For Mo2Te3S (P-3m1), the aim is a density of 7.375 g/cm³ within 0.010 g/cm³. The biaxial strain in the (0001) plane is varied, and each setting is calculated with rev-vdW-DF2 in VASP. The calculations are restricted to the following settings: -2.25, -1.5, -0.75 and 0 %.

We begin at 0 %, which yields 7.204 g/cm³. Because stretching a crystal usually lowers its density, a result that is too low tells us which side of the range to try next. We therefore choose -1.5 % and obtain 7.374 g/cm³. With 7.374 g/cm³ at -1.5 %, the target of 7.375 g/cm³ is reached within the tolerance after two runs.